**Electron affinity across films with (11-20) faces that contain arsenic**

This entry looks for an electron affinity of 4.19 eV, to within 0.03 eV, among 13 films with (11-20) faces that contain arsenic, calculating one candidate at a time with r2SCAN in the unnamed plane-wave code. Relaxation of the structures was done separately, with PBE, ahead of these runs. From earlier runs, the band gap of each candidate is as follows.

| candidate | crystal structure | film | band gap (eV) |
|---|---|---|---|
| GaInBAs3(11-20) | P3m1 | 7.9 Å | 0.883 |
| GaInAs2(11-20) | R3m | 8.4 Å | 1.248 |
| Ga2SbAs(11-20) | R3m | 4.2 Å | 1.453 |
| In4SbAs3(11-20) | P3m1 | 11.1 Å | 0.860 |
| Al2Ga2SbAs3(11-20) | R3m | 10.4 Å | 0.908 |
| In2AsP(11-20) | R3m | 10.7 Å | 1.108 |
| GaInAsN(11-20) | R3m | 5.6 Å | 0.301 |
| Ga2AsN(11-20) | R3m | 3.6 Å | 2.267 |
| Ga2InSbAs2(11-20) | P3m1 | 4.3 Å | 1.573 |
| Al2AsP(11-20) | R3m | 9.9 Å | 1.206 |
| In5As4N(11-20) | R3m | 8.5 Å | 0.795 |
| AlBAs2(11-20) | R3m | 13.0 Å | 0.495 |
| GaIn3As4(11-20) | R3m | 10.8 Å | 0.928 |

Within films with (11-20) faces that contain arsenic, earlier results mostly pair a larger band gap with a smaller electron affinity. The selection follows this. For GaInAs2(11-20), the first candidate, the calculated electron affinity is 3.96 eV. Too low. Next is Al2Ga2SbAs3(11-20), which has a smaller band gap (0.908 eV), giving 4.24 eV. The two most recent results, joined by a straight line, point to a band gap of roughly 0.969 eV. GaIn3As4(11-20), with 0.928 eV, is the nearest remaining candidate, and its calculation gave 4.19 eV. That matches the target within tolerance, and the search ends with this crystal.